The share of Ag replaced by Na is sought at which the lattice parameter a of AgF (rock salt) comes to 4.652 Å, to within 0.010 Å. Runs use PBEsol with Quantum ESPRESSO 7.5. The entries for this crystal cover 0, 25, 50, 75 and 100 % and no other settings.

Starting at 50 %, the run gives 4.820 Å. Since the result exceeds the target and a single run cannot show the direction, 25 % is tried next. The result is 4.861 Å. Since the last step led away from the target, the search turns to 100 %. The result is 4.646 Å. This satisfies the tolerance. No more settings are tried. Exactly 4.652 Å would lie at about 98.3 %, interpolated between the runs.